### TiNbSi2Ge2 (C2): finding the biaxial strain in the (100) plane that gives the wanted mean nearest-neighbour distance

For TiNbSi2Ge2 (C2), which biaxial strain in the (100) plane gives a mean nearest-neighbour distance of 2.5561 Å? A result within 0.0020 Å counts. We find out with PET-MAD-S 1.6 in UPET. Only a fixed set of settings can be run: -1.6, -0.8, 0, +0.8 and +1.6 %.

The first try is at 0 %, and it gives 2.5841 Å. With the value too high, we look to what we know: stretching a crystal usually moves its atoms apart. This points to -1.6 %, which gives 2.5564 Å. The search ends here, after two runs, since this result meets the target within the tolerance.